# Finding the share of Ag replaced by Au at which La3Ag4Sn4 (Immm) reaches a given formation energy

The task is to determine at which share of Ag replaced by Au the formation energy of La3Ag4Sn4 (Immm) comes to -0.63 eV/atom within 0.01 eV/atom. Each run is a PBEsol calculation in VASP. We are restricted to the settings 0, 25, 50, 75 and 100 %, and no other runs can be performed.

Our first run is made at 100 %, and it gives -0.79 eV/atom. The first run sat at the very edge of the available settings, and its value came out too low. That leaves only one direction in which to move, so the next run uses 75 %. The result is -0.76 eV/atom. The value moved the right way, though not far enough. A run further on, at 25 %, gives -0.68 eV/atom. That moved towards the target without reaching it, so the next run goes on to 0 % and yields -0.63 eV/atom. Since this is close enough to the target of -0.63 eV/atom, no further runs are needed.